For GaIn5P6 (P3m1), the strain along [0001] under uniaxial stress is to be found at which the transverse strain comes to 0.316 %, with a tolerance of 0.050 %. The runs are done with GFN1-xTB in tblite. Runs can be performed at the following settings only: -1.5, -0.75, +0.75 and +1.5 %.

At +1.5 %, a value of -0.413 % is found in the first run. Because a crystal that is stretched in one direction usually shrinks across it, a value that is too low indicates on which side the next setting should lie. The setting -0.75 % was taken and yielded 0.234 %. The value moved toward the target without reaching it. Going further, to -1.5 %, gives 0.463 %. Between the neighbouring settings -1.5 % and -0.75 % the target of 0.316 % is crossed, yet neither result falls within the tolerance. The best result, 0.234 %, was obtained at -0.75 %. If a straight line is drawn between the two results, 0.316 % is reached at about -1.02 %.